NaZnSb (P4/nmm): biaxial strain in the (001) plane required for a given volume per atom

At which biaxial strain in the (001) plane does the volume per atom of NaZnSb (P4/nmm) come to 23.91 Å³, within 0.06 Å³? This is determined by calculations with PBEsol in Quantum ESPRESSO. Only -2, -1, 0, +1 and +2 % are available as settings for the runs.

A first run at 0 % gives a value of 23.62 Å³.
The result so far is too low, and stretching a crystal usually gives it more volume. On that basis the search continues with +1 %, which returns 23.89 Å³.
This is within tolerance of the target, and the search ends.